The aim here is to find the biaxial strain in the (001) plane at which the in-plane stress of AlIn4Sb3P2 (Imm2) reaches 0.4 GPa, to within 0.1 GPa. This was done with calculations using r2SCAN in VASP 6.6.1. The calculations were limited to the settings -1, -0.5, +0.5 and +1 %. Any answer therefore refers to one of these values rather than to a point in between.

The search began with a run at −1 %, giving −0.8 GPa. It is known that more stretching needs more tensile stress. As the result up to this point was too low, this pointed towards −0.5 %, which gave −0.4 GPa. A straight line through the last two runs reaches the target at about +0.50 %. The nearest available setting is +0.5 %, which gives 0.4 GPa. As this falls within the tolerance, no further runs were needed.